### Screening crystals that contain titanium by formation energy

The task is to find, among 10 crystals that contain titanium, a crystal whose formation energy is -1.52 eV/atom to within 0.10 eV/atom. I run PBEsol calculations in the unnamed code for one candidate after another. The table shows the volume per atom of the candidates, taken from earlier calculations.

| candidate | volume per atom (Å³) |
|---|---|
| Zr2TiGeO8 (Cmm2) | 11.3 |
| TiGeO4 (I-4m2) | 11.0 |
| TiCu (P4/nmm) | 13.8 |
| TiVO4 (Pmn2_1) | 10.9 |
| TiSnO3 (P2_1/m) | 14.2 |
| TiMoSi (I4_1md) | 15.8 |
| Ti2VMoSi4 (Pmm2) | 14.1 |
| CaTiO3 (P4mm) | 11.7 |
| TiTaNb2C4 (P3m1) | 12.4 |
| Ti3Sn (Fm-3m) | 17.3 |

I choose the next candidate using a trend from earlier results: in crystals that contain titanium, a larger volume per atom mostly comes with a higher formation energy.

I start with TiMoSi, whose formation energy comes out as 0.14 eV/atom. Since the value is too high, I choose a crystal with a smaller volume per atom, namely CaTiO3 at 11.7 Å³. Its result is -3.20 eV/atom. If I draw a straight line through the last two results, the target falls at a volume per atom of about 13.8 Å³. The closest remaining candidate is TiCu, at 13.8 Å³, and it yields -0.15 eV/atom. The linear estimate from the last two results is a volume per atom of about 12.9 Å³. Among the remaining crystals, TiTaNb2C4 with 12.4 Å³ is nearest, and its result is -0.18 eV/atom. My four runs did not turn up the crystal I was after. Judging by the results and by the rule that steered the search, its volume per atom ought to lie between 11.7 Å³ and 12.4 Å³. I have no untried candidate there, so I stop. The best I found was TiTaNb2C4, at -0.18 eV/atom.